## Finding the pressure that gives BaMn2SnO6 (P4/mmm) a chosen mean nearest-neighbour distance

Using PBEsol in VASP, we search for the pressure that gives BaMn2SnO6 (P4/mmm) a mean nearest-neighbour distance of 2.0499 Å, within 0.0010 Å. At settings other than 0, 1.5, 3 and 6 GPa, no runs could be done.

A first run at 1.5 GPa results in 2.0544 Å. Up to this point the value was too high. It is known that pressure usually brings the atoms closer together, so the search moved to 3 GPa and obtained 2.0492 Å. This is within the tolerance, so the search ended after two runs. By interpolation between the runs, exactly 2.0499 Å corresponds to about 2.80 GPa.